The aim is to find, among 8 films with (100) faces, a crystal whose electron affinity is 2.7 eV to within 0.1 eV. Candidates are calculated one after another using PBE+U in SIESTA. The structures used here are those obtained from an earlier relaxation with PBE.

The band gap of each candidate is known from earlier calculations and is listed below.

```
candidate,crystal structure,film,band gap (eV)
MgCoO2(100),Pmn2_1,9.8 Å,1.38
MgTiO3(100),C2/m,6.3 Å,4.12
Sr2HfTiO6(100),I4/m,11.3 Å,3.19
Mg2Ti3O8(100),C2/m,14.6 Å,2.95
SrTiO3(100),I4/mcm,8.3 Å,2.75
HfTiO4(100),P2_1,9.9 Å,2.63
ZrTiO4(100),Pmn2_1,3.9 Å,4.25
NaCuO2(100),C2/m,5.7 Å,0.82
```

Earlier results for films with (100) faces show that those with a larger band gap mostly have a smaller electron affinity. This relation guides the choice of the next candidate. The search starts with SrTiO3(100), and the result is 3.0 eV. The last value being too high, Sr2HfTiO6(100) follows, with a larger band gap of 3.19 eV. It returns 2.6 eV. This crystal therefore meets the requirement, and the search concludes after two runs.